The target is a formation energy of −0.4652 eV/atom, with a tolerance of 0.1000 eV/atom. The candidates are 11 crystals that contain niobium. The formation energy comes from PBE calculations in the unnamed code, one crystal at a time.

The mean nearest-neighbour distances of the candidates come from earlier calculations. They are as follows.

```
candidate      structure  mean nearest-neighbour distance (Å)
Sr4NbAlO8           C2/m                                 2.12
HfNbV2O8              P2                                 1.97
Hf2Nb5N7            C2/m                                 2.20
NbGe2             P6_222                                 2.69
ZrNbVN3             I4mm                                 2.11
Ba4TaNbAl2O12     I4/mmm                                 2.15
TaNb2VC3             R3m                                 2.16
TaNb4N5             C2/m                                 2.17
HfNbPb2O6           P4mm                                 2.15
NbAl10W             P312                                 2.77
TiNbSiGe              Cm                                 2.58
```

Within crystals that contain niobium, the formation energy is mostly higher where the mean nearest-neighbour distance is larger. Earlier results show this trend. It guides which candidate comes next.

Starting with ZrNbVN3 gives −1.1842 eV/atom. The result is below the target. The next candidate should have a larger mean nearest-neighbour distance. Hf2Nb5N7, at 2.20 Å, gives −1.1802 eV/atom. The value falls short. Moving to a larger mean nearest-neighbour distance, the next candidate is TiNbSiGe (2.58 Å). It gives −0.4119 eV/atom. The search ends with this crystal, after three runs. Its result is within the tolerance.